At what share of Si replaced by Ge does PtSi (Pnma) reach a formation energy of -0.538 eV/atom, to within 0.010 eV/atom? I run MACE-MPA-0 calculations in MACE to answer that. I can run the calculations at 0, 25, 50, 75 and 100 % and at no other settings.

At 50 %, the first run comes out at -0.570 eV/atom. The value is too low. With only one run I cannot tell the direction, so I try 100 % next and get -0.488 eV/atom.

A straight line through the last two results points to about 70 %. I run 75 %, the closest setting available, and it gives -0.534 eV/atom. That result is close enough to -0.538 eV/atom, and the search ends after three runs.